Adjustment of the strain along [100] under uniaxial stress to reach a chosen uniaxial stress for Ni2Pt2Si3Ge (Pm)

For Ni2Pt2Si3Ge (Pm), we look for the strain along [100] under uniaxial stress giving a uniaxial stress of -2.11 GPa, accepting results within 0.40 GPa. The calculations use PBE in VASP 6.6.1. Only the settings -2, -1, +1 and +2 % are available for runs in this workflow.

Starting at +2 % gives a value of 3.11 GPa. Because more stretching needs more tensile stress and the current value is too high, the workflow selects +1 % as the next setting. It returns 1.76 GPa. Drawing a straight line through the two most recent points suggests about -1.9 %. The closest setting that can be used is -2 %, yielding -4.15 GPa. A straight line through the last two runs reaches the target at about -1.0 %. The nearest available setting is -1 %, which gives -2.05 GPa. The result is close enough to -2.11 GPa, and the search stops here after four runs.

For reference, the runs are tabulated below in the sequence in which they were made.

| strain (%) | uniaxial stress (GPa) |
|---|---|
| 2 | 3.11 |
| 1 | 1.76 |
| -2 | -4.15 |
| -1 | -2.05 |